Among 11 crystals that contain niobium, one with a formation energy of −3.12 eV/atom within 0.04 eV/atom is sought. Candidates are calculated one after another using r2SCAN in GPAW.

The candidates and their previously known mean atomic mass are as follows.

```
candidate	mean atomic mass (u)
ZrNbO4 (P-4m2)	41.4
Nb2As3P (Cm)	73.6
Nb2WMoSi8 (Cmm2)	57.5
HfNb3Al2C2 (P3m1)	66.9
TaNb5N6 (P-6m2)	60.8
Ta3Nb5 (Pmmm)	125.9
NbAlRu (Amm2)	73.7
Nb3V2N5 (Cm)	45.1
ScNbCS (R3m)	45.5
HfTiNb2Si8 (Cm)	53.1
TaNbN2 (Cm)	75.5
```

Among crystals that contain niobium, a higher mean atomic mass has in earlier results mostly gone together with a higher formation energy, and the selection follows this relation. TaNbN2 is taken first and gives −0.92 eV/atom. The value lies above the target. The search therefore moves to ZrNbO4, with a lower mean atomic mass of 41.4 u, and obtains −3.14 eV/atom. This crystal thus meets the target of −3.12 eV/atom within the tolerance and ends the search after two runs.